### Finding the share of Si replaced by Ge that gives Si (I4/mmm) a target density

Question: at which share of Si replaced by Ge does the density of Si (I4/mmm) reach 4.77 g/cm³, within 0.06 g/cm³? We answer it with calculations using PET-MAD-S 1.6 in UPET 0.3.1. The available settings are 0, 25, 62.5, 87.5 and 100 %. There are no runs at any other setting.

Starting point: 87.5 %, which gives 4.66 g/cm³. 25 % next, since the result is too low and a single run shows no direction. It gives 2.97 g/cm³. The step went the wrong way, so we switch sides to 100 %. It gives 4.94 g/cm³. The search ends without a match. The target of 4.77 g/cm³ falls between the results for 87.5 % and 100 %, which are neighbours, but both miss the tolerance. 87.5 % comes closest with 4.66 g/cm³. Interpolating linearly gives about 92 % for the target.